A search over the share of Se replaced by S for a given mean nearest-neighbour distance of Li2Se (antifluorite)

The exercise asked at which share of Se replaced by S the mean nearest-neighbour distance of Li2Se (antifluorite) reached 2.5777 Å, within 0.0100 Å. Calculations with MACE-MPA-0 in MACE 0.3.16 were used to answer it. Calculations were limited to the settings 0, 25, 50, 75 and 100 %.

A first run was made at 75 %. It gave 2.5069 Å. As the first value was too low and its trend unknown, a second run was made at 50 %, which gave 2.5312 Å.

A straight line through the last two runs reached the target at about 2 %. The nearest available setting was 0 %, which gave 2.6196 Å. According to a straight line through the two latest points, the target lay near 24 %. A run at 25 %, as close to this as possible, gave 2.5542 Å. The search stopped at the neighbouring settings 0 % and 25 %. Their results enclosed the target of 2.5777 Å, yet neither came within the tolerance. Of the two, 25 % came closer, giving 2.5542 Å. Interpolating in a straight line gave an estimate of about 16 %.